We want the in-plane stress of Sc3InO6 (R3) at -3.133 GPa, within 0.700 GPa, and need the biaxial strain in the (0001) plane that gets us there. Method: PBEsol, program: SIESTA. The available settings are limited to -2, -1, +1 and +2 %, and the answer must be sought among these.

Starting point -2 %, result -7.196 GPa. The value so far is too low. Since more stretching needs more tensile stress, the next run uses +1 %, which gives 3.431 GPa. A straight line through the last two runs hits the target at about -0.9 %. The nearest available setting is -1 %, which gives -3.563 GPa. Close enough to -3.133 GPa, so we're done.